At which share of As replaced by P does the density of ThAsTe (P4/nmm) come to 8.1 g/cm³, within 0.1 g/cm³? Calculations with r2SCAN in the unnamed plane-wave code answer this. At present, the runs are limited to 0, 25, 50, 75 and 100 %.

The search opens with a run at 25 %, which gives 8.6 g/cm³. This is too high, and one run does not show which way to go, so a second run follows at 75 %. It gives 8.3 g/cm³.

The change went the right way and fell short, so the search continues to 100 %, where the result is 8.1 g/cm³. This is within the tolerance, so the search ends here.